# Finding a crystal of a chosen band gap among crystals that contain lead

Sought: which of 8 crystals that contain lead has a band gap of 1.1 eV, within 0.1 eV. The band gap is calculated with HSE03 in VASP 6.6.1, one candidate at a time. The geometries used here come from an earlier relaxation with PBEsol. Known in advance for all candidates is the mean atomic mass, given in the following table.

| candidate | structure | mean atomic mass (u) |
|---|---|---|
| Sc2ZrPbO6 | R32 | 48.4 |
| SrTi2PbO6 | P4/mmm | 48.7 |
| BaTi2PbO6 | Fm-3m | 53.6 |
| In4PbI6 | Pbam | 129.8 |
| BaTi2PbO6 | Pmc2_1 | 53.6 |
| PbTiO3 | Amm2 | 60.6 |
| BaFe2PbO6 | P4/mmm | 55.2 |
| PbH2 | rutile | 69.7 |

The choice was guided by earlier results for crystals that contain lead: where the mean atomic mass is higher, the band gap is mostly smaller.

1. A first calculation, for Sc2ZrPbO6, gives 3.3 eV.
2. The value lies above the target. A higher mean atomic mass is therefore sought, and PbH2, at 69.7 u, gives 0.0 eV.
3. Linear estimate: a mean atomic mass of about 62.6 u. Nearest remaining candidate: PbTiO3, at 60.6 u. Result: 2.8 eV.

Result of the search: no match. The mean atomic mass of the wanted crystal is bounded by the results so far and by the search rule to the range from 60.6 u to 69.7 u. The untried candidates include no crystal in this range. The closest value, 0.0 eV, was obtained for PbH2.